## Matching the mean nearest-neighbour distance of KLiTe (P4/nmm) to a target value through the biaxial strain in the (001) plane

At which biaxial strain in the (001) plane does the mean nearest-neighbour distance of KLiTe (P4/nmm) come to 3.0547 Å, within 0.0030 Å? This is determined with PBEsol in GPAW. Calculations are available for -1.5, 0, +1.5 and +3 % only.

Starting at 0 %, a value of 3.0598 Å is obtained.

The result is too high, and stretching a crystal usually moves its atoms apart. The next setting is therefore −1.5 %, for which 3.0464 Å is obtained. The results for the neighbouring settings −1.5 % and 0 % bracket the target of 3.0547 Å, and no setting in between is available. Neither is within the tolerance. 0 % is closest, with 3.0598 Å. By linear interpolation the target corresponds to about −0.6 %.